## Adjusting the biaxial strain in the (0001) plane to obtain a chosen minimum direct gap for Li8GeO6 (R-3)

To find out at which biaxial strain in the (0001) plane the minimum direct gap of Li8GeO6 (R-3) equals 4.10 eV to within 0.01 eV, a series of PBE calculations was run in GPAW 26.7.0. The crystal structures used here had already been relaxed with PBEsol before these calculations were carried out. Only the settings -0.8, 0, +0.8 and +1.6 % were available for the runs.

At 0 %, the first calculation gives 4.28 eV. The result is above the target, but with only one run it is not clear in which direction to change the setting, so I ran a second calculation at +1.6 %, giving 4.11 eV. That is within the tolerance, so this run concluded the search.